The question here is at which share of S replaced by O the mean nearest-neighbour distance of ZrHfSeS5 (single layer) reaches 1.915 Å, within 0.020 Å. I answered it with LDA calculations in VASP. Only a fixed set of settings could be run, namely 0, 40, 60, 80 and 100 %.

The first run, at 40 %, gave 2.091 Å. The result lay above the target, and with only one run the direction was unclear. A run at 0 % gave 2.372 Å. According to a linear estimate, the target lies at about 65 %. The run at 60 %, as close to this as the settings allow, gave 2.001 Å. A linear estimate from the last two results puts the target near 74 %. I used the closest available setting, 80 %, which gave 1.994 Å. The direction was correct, the distance not. At 100 %, further along, the result was 1.918 Å. With this value inside the tolerance, I ended the search, having made five runs.